**Picking a crystal by its phonon-limited resistivity at 300 K from crystals of two elements**

We search 11 crystals of two elements for one with a phonon-limited resistivity at 300 K of 74 μΩ cm, allowing 1 μΩ cm either way. Each candidate is calculated on its own, with r2SCAN in the unnamed plane-wave code. Before we start, it helps to look at the Drude plasma energy of each candidate. These values come from earlier calculations:

| candidate | structure | Drude plasma energy (eV) |
|---|---|---|
| InPd5 | R32 | 4.8 |
| Pt3Ir | P4/mmm | 7.2 |
| Ag3Pt | Cu3Au type | 7.1 |
| YIr2 | cubic Laves | 2.6 |
| Cu3Ag | I4/mmm | 9.1 |
| AlCu | R-3m | 8.2 |
| Zr3Hf | Cu3Au type | 6.1 |
| V3W | Fm-3m | 7.9 |
| NiI | rock salt | 5.8 |
| CoSi2 | fluorite | 6.5 |
| InAu3 | I4/mmm | 8.3 |

We can use a trend seen in earlier results for crystals of two elements. Those with a higher Drude plasma energy mostly have a lower phonon-limited resistivity at 300 K, which tells us where to look. The first candidate is Zr3Hf, which gives 35 μΩ cm. That is too low, so next we try a crystal with a lower Drude plasma energy: YIr2, whose Drude plasma energy is 2.6 eV. It gives 74 μΩ cm. So this is the crystal we were looking for, and the search stops here after two runs.